Adjusting strain along [100] under uniaxial stress to reach a target uniaxial stress in Zr3HfN4 (C2/m)

For Zr3HfN4 (C2/m), the question is which strain along [100] under uniaxial stress gives a uniaxial stress of -7.63 GPa, with a tolerance of 0.70 GPa. The runs use PET-OMat-S in UPET. Calculations are available only at -2.4, -1.2, +1.2 and +2.4 %.

Starting at -1.2 %, the result is -3.68 GPa. The value found up to this point is too high. More stretching needs more tensile stress, so the search moves to -2.4 %, where the result is -7.78 GPa. The target is reached within the tolerance, and the search finishes here. To hit exactly -7.63 GPa, interpolation between the runs suggests a setting of about -2.36 %.